Locating the thickness of a film with (10-10) faces at which InSb (wurtzite) attains a given minimum direct gap

The aim here is to find the thickness of a film with (10-10) faces for which InSb (wurtzite) has a minimum direct gap of 1.326 eV, within 0.050 eV, using PBE calculations in GPAW 26.7.0. Runs are limited to 4, 8.1, 12.1 and 16.2 Å, and no intermediate settings are available.

A first calculation is made at 16.2 Å and gives 0.307 eV.

At the extreme setting used first, the value was too low. Settings on one side are therefore the only ones left, and 12.1 Å was tried next. It gave 0.499 eV.

This step went the right way without reaching the target. Continuing in the same direction to 4 Å gives 1.334 eV.

The deviation from the target is now within the tolerance. In all, three runs were made.